The volume per atom of FeNi (P4/mmm) depends on the strain along [001] under uniaxial stress. We look for the setting that gives 11.251 Å³, within 0.006 Å³. Each run uses PBE in VASP 6.6.1. The runs exist for -1.5, -0.75, 0, +0.75 and +1.5 %, and for no other settings.

The search starts at 0 %, with a result of 11.308 Å³.

Here stretching a crystal usually gives it more volume. Our result is too high, so −0.75 % is the sensible next step. It yields 11.279 Å³.

The last two runs give a linear estimate of about −1.47 %. We choose −1.5 %, the closest setting, and find 11.250 Å³.

That is close enough to 11.251 Å³, and we stop here after three runs.